This memo reports a search among 12 crystals of space group P6_3/mmc for one with a maximum zone-centre phonon frequency without LO shift of 975.1 cm⁻¹, to within 30.0 cm⁻¹. Candidates are calculated one after another with rev-vdW-DF2 using Quantum ESPRESSO.

Earlier calculations give the mean nearest-neighbour distance for every candidate, as listed below.

| candidate | mean nearest-neighbour distance (Å) |
|---|---|
| MoS2 | 2.4119 |
| MoSe2 | 2.5327 |
| SnC | 2.0744 |
| GaP | 2.2559 |
| WTe2 | 2.7365 |
| BN | 1.4498 |
| MoTe2 | 2.7295 |
| GeC | 1.8628 |
| WSe2 | 2.5437 |
| CrSe2 | 2.4232 |
| BAs | 1.9477 |
| WS2 | 2.4171 |

For crystals of space group P6_3/mmc, earlier results link a larger mean nearest-neighbour distance to a lower maximum zone-centre phonon frequency without LO shift in most cases. The choice of candidates follows that trend.

Starting with GaP gives a maximum zone-centre phonon frequency without LO shift of 439.0 cm⁻¹. Too low. Moving to a smaller mean nearest-neighbour distance, the next candidate is BN (1.4498 Å), which gives 1349.0 cm⁻¹. A straight line through the last two results puts the target at a mean nearest-neighbour distance of about 1.7810 Å. Of the remaining candidates, GeC comes nearest (1.8628 Å), and it gives 844.4 cm⁻¹. Search status: closed without a match. Based on the results so far and the rule guiding the search, the wanted crystal should have a mean nearest-neighbour distance between 1.4498 Å and 1.8628 Å. None of the untried candidates falls in that range. The closest result was that of GeC, at 844.4 cm⁻¹.